# Screening films that contain oxygen for a desired ionisation energy

The aim is to identify which of 13 films that contain oxygen has an ionisation energy of 6.824 eV, to within 0.200 eV. The ionisation energy is calculated with HSE03 in the unnamed code, one candidate at a time. Structural relaxation had been carried out beforehand with PBE, and the resulting structures were used without further change.

The following table lists the band gap of the candidates, taken from earlier calculations.

| candidate | crystal structure | film | band gap (eV) |
|---|---|---|---|
| ScTaO4(010) | C2/c | 16.2 Å | 4.891 |
| V2Tl4O7(10-10) | P-3m1 | 15.8 Å | 3.361 |
| CO2(100) | P4_12_12 | 10.2 Å | 6.928 |
| MgZn3O4(11-20) | R-3m | 6.1 Å | 1.740 |
| Sr2ZrSnO6(100) | P4/mbm | 11.6 Å | 3.489 |
| SrTiO3(100) | I4/mcm | 8.3 Å | 3.644 |
| CaZn2CdO4(110) | – | 9 Å, Ca at the surface | 1.400 |
| ZnAlInO4(11-20) | R3m | 4.9 Å | 2.415 |
| SrZn2CdO4(110) | – | 9 Å, Sr at the surface | 0.901 |
| Ba2MnO3(001) | C2/c | 19.0 Å | 1.700 |
| TiNiO3(0001) | R-3 | 9.2 Å | 3.389 |
| NaNbO3(10-11) | R-3 | 17.9 Å | 5.086 |
| TiWO5(100) | Pmn2_1 | 9.5 Å | 2.188 |

Among films that contain oxygen, a larger band gap has generally been found to accompany a higher ionisation energy in earlier results. The selection of candidates is guided accordingly.

The search begins with Ba2MnO3(001), for which the calculation gives 3.021 eV.

To raise the result, a candidate with a larger band gap is selected, namely ScTaO4(010) (4.891 eV). It yields 7.512 eV.

Since the result exceeds the target, the next candidate is chosen with a smaller band gap. This is SrTiO3(100), with a band gap of 3.644 eV, and its calculation yields 6.937 eV.

With this result, the crystal sought has been found, the target of 6.824 eV having been met after three runs.